This entry searches 9 crystals that contain iodine for an effective electron mass of 0.62 mₑ, within 0.03 mₑ. Each candidate is calculated in turn with mBJ in VASP. The crystal structures had been relaxed with PBEsol before these calculations. Earlier calculations give the band gap of each candidate. They are listed below.

| candidate | structure | band gap (eV) |
|---|---|---|
| RbNaI2O8 | R-3m | 4.97 |
| CsNaI2O8 | R-3m | 4.97 |
| CsRbSn2I6 | P4/mmm | 0.51 |
| ZnHgPI | Pmm2 | 2.05 |
| Cs4IClF2 | P4/m | 5.50 |
| Ca2PI | R-3m | 2.23 |
| KNaI2O8 | R-3m | 4.98 |
| Sc2BiIO4 | P4/mmm | 2.95 |
| CsRbPtI6 | F-43m | 0.89 |

Within crystals that contain iodine, the effective electron mass is mostly larger where the band gap is larger. Earlier results show this trend. It guides which candidate comes next.

1. The search starts with CsRbSn2I6. The result is 0.10 mₑ.
2. The result is below the target. The next candidate should have a larger band gap. Sc2BiIO4, at 2.95 eV, gives 1.02 mₑ.
3. A linear estimate from the last two results gives a band gap of about 1.89 eV. The closest remaining candidate is ZnHgPI, at 2.05 eV. The result is 0.24 mₑ.
4. A straight line through the last two results puts the target at a band gap of about 2.49 eV. Of the candidates left, Ca2PI comes nearest, with 2.23 eV. It gives 0.52 mₑ.

This search ends with no crystal found. It used four runs. The wanted band gap is expected between 2.23 eV and 2.95 eV, based on the results and the search rule. The candidates not yet computed all fall outside that range. The best result is 0.52 mₑ, obtained for Ca2PI.